## Worked example: which thickness of a film with (11-20) faces yields the wanted surface energy for MgCu3 (R-3m)

Exercise: find the thickness of a film with (11-20) faces for which the surface energy of MgCu3 (R-3m) equals 1.15 J/m² to within 0.01 J/m². We use PBEsol, as implemented in VASP. Runs are possible only at the settings 4.1, 5.4, 6.8 and 8.1 Å.

At 4.1 Å, the calculation gives 1.24 J/m².

The first setting lies at the end of the range. Its value is too high. So the search continues on the one side that is left, with 5.4 Å. This gives 1.15 J/m².

This is within the tolerance. The search ends here.